Screening crystals that contain molybdenum for a given density

The aim is to find which of 11 crystals that contain molybdenum has a density of 6.4 g/cm³, within 0.1 g/cm³. The density is calculated with r2SCAN+D3(BJ) in VASP 6.6.1, one candidate at a time.

The table lists each candidate together with its mean atomic mass, which is already known.

| candidate | mean atomic mass (u) |
|---|---|
| ReWMo2S8 (Cm) | 68.20 |
| MoTeS (P6_3mc) | 85.20 |
| ReWMoS6 (Cm) | 73.15 |
| VMo3Te8 (Pm) | 113.30 |
| WMoSe4 (Amm2) | 99.28 |
| ReWMo2S8 (Pmm2) | 68.20 |
| MoTeSe (P6_3mc) | 100.84 |
| Mo4TeSe3S4 (Pm) | 73.05 |
| WMoTeSe3 (P3m1) | 107.38 |
| TaW2MoS8 (Pmm2) | 75.09 |
| ZrMo3S8 (P-6m2) | 52.96 |

In earlier results for crystals that contain molybdenum, those with a higher mean atomic mass mostly had a higher density. The search relies on this trend when choosing candidates.

Starting with MoTeS, the search obtains a density of 6.7 g/cm³. Since the result is above the target, a crystal with a lower mean atomic mass is chosen next. This is ReWMoS6, whose mean atomic mass is 73.15 u, and its result is 6.8 g/cm³. Here the rule of thumb fails: ReWMoS6 moves the result away from the target. The mean atomic mass alone cannot predict the outcome, so the search proceeds. Because the last result is too high, the search moves to a crystal with a lower mean atomic mass, namely ReWMo2S8 (Cm) (68.20 u). The result is 6.3 g/cm³. This crystal meets the target of 6.4 g/cm³ within the tolerance, and the search ends after three runs.